Search among crystals that contain hafnium for a target elastic constant C33

This memo sets out a search among 14 crystals that contain hafnium for an elastic constant C33 of 280 GPa within 10 GPa, calculating one candidate at a time with PET-OMat-S in UPET. Previous calculations provide the formation energy for each candidate, as follows.

```json
[
  {"candidate": "HfCrWN3 (P3m1)", "formation energy (eV/atom)": -0.7049},
  {"candidate": "HfCo3 (R-3m)", "formation energy (eV/atom)": -0.2241},
  {"candidate": "LaHfN2 (P4/mmm)", "formation energy (eV/atom)": -1.2770},
  {"candidate": "HfTaNb2N4 (P-6m2)", "formation energy (eV/atom)": -1.2535},
  {"candidate": "ZrHfCrN3 (I4mm)", "formation energy (eV/atom)": -1.3416},
  {"candidate": "Hf3Mo2N5 (R-3m)", "formation energy (eV/atom)": -1.1858},
  {"candidate": "Hf4Zn3 (P6/mmm)", "formation energy (eV/atom)": -0.1726},
  {"candidate": "Hf4NbCrN6 (P-3m1)", "formation energy (eV/atom)": -1.4485},
  {"candidate": "HfNbAlC (P-3m1)", "formation energy (eV/atom)": -0.6258},
  {"candidate": "ZrHf4N5 (R-3m)", "formation energy (eV/atom)": -1.8127},
  {"candidate": "Zr4Hf2Ni3Pt3Ge6 (P-4m2)", "formation energy (eV/atom)": -0.8617},
  {"candidate": "HfV2WN4 (P3m1)", "formation energy (eV/atom)": -0.9853},
  {"candidate": "Hf2Nb3N5 (R-3m)", "formation energy (eV/atom)": -1.3006},
  {"candidate": "Hf2NiPtSn2 (R3m)", "formation energy (eV/atom)": -0.7931}
]
```

Past results for crystals that contain hafnium suggest that a higher formation energy mostly means a lower elastic constant C33, and this is used to guide the search.

The first calculation, for HfTaNb2N4, yields 569 GPa. Since the value is too high, the search moves to a higher formation energy and takes HfCo3 (−0.2241 eV/atom), which yields 277 GPa. The result lies within tolerance of the target of 280 GPa, so the search closes with this crystal.